### Step by step: reaching a chosen maximum zone-centre phonon frequency without LO shift in Ba2ZrPbO6 (P4/mmm) by changing the biaxial strain in the (001) plane

We want to find the biaxial strain in the (001) plane at which Ba2ZrPbO6 (P4/mmm) has a maximum zone-centre phonon frequency without LO shift of 634.61 cm⁻¹, allowing 3.00 cm⁻¹ either way. Each run is a calculation with SevenNet-l3i5 in SevenNet 0.13.0. Runs are available at -1.2, 0, +1.2 and +2.4 % and at no other settings.

Starting at 0 %, the calculation returns 640.58 cm⁻¹. That is too high. With one run we cannot yet tell which way to go, so we try -1.2 % next and get 627.50 cm⁻¹. The search ends without a match. The settings -1.2 % and 0 % sit next to each other, and the target of 634.61 cm⁻¹ falls between their results, yet both miss the tolerance. Of the two, 0 % comes closest with 640.58 cm⁻¹. If we draw a straight line between the two results, it meets the target at roughly -0.5 %.